Picking out a crystal of wanted formation energy from crystals that contain zirconium

Which of 15 crystals that contain zirconium has a formation energy of -0.56 eV/atom, within 0.10 eV/atom? We calculate the formation energy one candidate at a time with PBE in the unnamed code. From earlier calculations, the volume per atom of every candidate is already known:

| candidate | structure | volume per atom (Å³) |
|---|---|---|
| Zr2HfO6 | Immm | 11.118 |
| ZrWO4 | Pc | 11.254 |
| Ce2ZrZnO6 | Fm-3m | 13.370 |
| ZrTiSi2 | Pmmm | 16.355 |
| ZrMoN2 | P-3m1 | 11.164 |
| Sr2ZrTiO6 | Pmm2 | 13.618 |
| ZrCu | CsCl type | 17.495 |
| ZrFe3Mo3Ge6 | Cmm2 | 15.509 |
| ZrIn3N4 | Pm-3m | 13.175 |
| Zr3HfO8 | I4/mmm | 11.128 |
| Sr2ZrTiO6 | P4/mmm | 13.421 |
| ZrHfTa2O8 | Pmmm | 12.517 |
| ZrHf5N6 | P-62m | 11.841 |
| Ba2ZrMnO6 | P4/mmm | 13.563 |
| ZrHfTi2Si4 | Pmmm | 16.275 |

Earlier results for crystals that contain zirconium show that those with a larger volume per atom mostly have a higher formation energy. This guides the choice of candidates.

A first run on ZrMoN2 yields -0.81 eV/atom.

Since the result falls short, the next pick has a larger volume per atom: ZrHf5N6 at 11.841 Å³, yielding -1.64 eV/atom.

Contrary to the rule of thumb, ZrHf5N6 moved further from the target. Volume per atom alone does not decide the outcome, and we carry on. Since the result falls short, the next pick has a larger volume per atom: Ba2ZrMnO6 at 13.563 Å³, yielding -2.73 eV/atom.

With Ba2ZrMnO6, the value moved away from the target despite the rule of thumb. Since volume per atom does not settle it alone, the search continues. Since the result falls short, the next pick has a larger volume per atom: ZrTiSi2 at 16.355 Å³, yielding -0.52 eV/atom.

Here the search ends, since this is the crystal that was looked for.